Here the question is which of 11 films that contain arsenic reaches an electron affinity of 4.4 eV within 0.1 eV, answered by calculating one candidate at a time with PBE in VASP.

For reference, the table below lists the band gap of all candidates, taken from earlier calculations.

\begin{tabular}{lrrr}
\hline
candidate & crystal structure & film & band gap (eV) \\
\hline
GaInAs2(010) & Cm & 8.4 Å & 0.92 \\
Al3In2Sb4As(11-20) & R3m & 4.4 Å & 1.38 \\
AlTlAsP(010) & Pm & 14.6 Å & 0.71 \\
Al5As4P(11-20) & R3m & 8.0 Å & 1.20 \\
Al3B2As3P2(11-20) & R3m & 3.7 Å & 1.59 \\
Al2GaIn2As5(11-20) & R3m & 4.2 Å & 1.71 \\
LiBeAs(100) & P4/nmm & 5.6 Å & 0.48 \\
Al5As3P2(11-20) & R3m & 6.0 Å & 0.36 \\
Ga5As3P2(11-20) & R3m & 6.0 Å & 0.42 \\
In2AsP(110) & I-42d & 8.6 Å & 0.99 \\
Al3In2As3P2(11-20) & R3m & 4.1 Å & 1.91 \\
\hline
\end{tabular}

The choice of candidates was guided by earlier results for films that contain arsenic, in which those with a larger band gap mostly show a smaller electron affinity.

1. Calculation starts with Al5As4P(11-20), which gives 4.2 eV.
2. Below target. Next is In2AsP(110), chosen for its smaller band gap (0.99 eV), with the result 4.1 eV.
3. Against the expectation from the band gap, In2AsP(110) moves the result away from the target, showing that other factors matter as well. Since the value is below the target, the next choice is AlTlAsP(010), whose band gap is smaller at 0.71 eV. The result is 4.4 eV.

This matches 4.4 eV within the tolerance, and the search ends with this crystal.